The question was which share of Mg replaced by Zn gave MgO (rock salt) a density of 5.0 g/cm³, within 0.2 g/cm³. It was answered with calculations using PBE in VASP. Calculations could be carried out only at 0, 25, 50, 75 and 100 %.

The search began at 0 %, which gave 3.5 g/cm³.

The first run sat at one end of the range of settings and fell short of the target. With settings left on one side only, 25 % was chosen next. It gave 4.3 g/cm³.

A straight line through the last two runs reached the target at about 47 %. The nearest setting available was 50 %, which gave 5.1 g/cm³.

The tolerance was met at this point, and the search ended.